This section searches for the pressure that gives Sc2Ge2Te3S2 (Cm) a lattice parameter c of 8.8755 Å, within 0.0200 Å, using r2SCAN in VASP 6.6.1. The available settings are 0, 1.5, 3 and 6 GPa. Calculations at any other setting cannot be requested.

At 0 GPa, the first calculation gives 9.0357 Å. So far the result is too high, and pressure usually shortens the lattice parameters. The search therefore moves to 3 GPa, on the side that corrects this, and obtains 8.8454 Å. The runs at 0 GPa and 3 GPa fall on either side of the target. At 1.5 GPa, which lies between them, the result is 8.9291 Å. The search ends without a setting inside the tolerance. The target of 8.8755 Å falls between the results of 1.5 GPa and 3 GPa, two neighbouring settings, but neither lands close enough. The better of them is 3 GPa, at 8.8454 Å. Linear interpolation between the two results gives about 2.5 GPa for the target.